Which of the 8 crystals that contain lithium has a shear modulus of 15.75 GPa, within 2.00 GPa? We calculate the shear modulus of one candidate after another with r2SCAN+D3(BJ) in the unnamed plane-wave code. Earlier calculations provide the mean nearest-neighbour distance for each of the candidates, which we collect in the table below.

\begin{tabular}{lr}
\hline
candidate & mean nearest-neighbour distance (Å) \\
\hline
LiCuS (half-Heusler) & 2.37 \\
LiWO3 (R-3c) & 1.96 \\
LiMgBi (half-Heusler) & 2.79 \\
Sr3LiNbO6 (R-3c) & 2.15 \\
Sr3LiTaO6 (R-3c) & 2.15 \\
Sr3LiSbO6 (R-3c) & 2.14 \\
LiAsBr4 (C2/m) & 2.65 \\
LiAsI4 (C2/m) & 2.88 \\
\hline
\end{tabular}

Earlier results for crystals that contain lithium show that those with a larger mean nearest-neighbour distance mostly have a lower shear modulus, and we use this to guide the choice of the next candidate.

LiCuS is calculated first, and its shear modulus is 46.90 GPa. That is too high, so the next candidate should have a larger mean nearest-neighbour distance: LiMgBi, with 2.79 Å, which gives 19.54 GPa. Drawing a straight line through the last two results, we expect the target near a mean nearest-neighbour distance of 2.85 Å. The closest remaining candidate is LiAsI4 (2.88 Å), which yields 9.82 GPa. After three runs, the search stops without finding the crystal it was meant to find. The rule behind the search and the values obtained so far place the wanted mean nearest-neighbour distance between 2.79 Å and 2.88 Å, but no remaining candidate has a mean nearest-neighbour distance in that range. Of the crystals computed, LiMgBi came closest, with 19.54 GPa.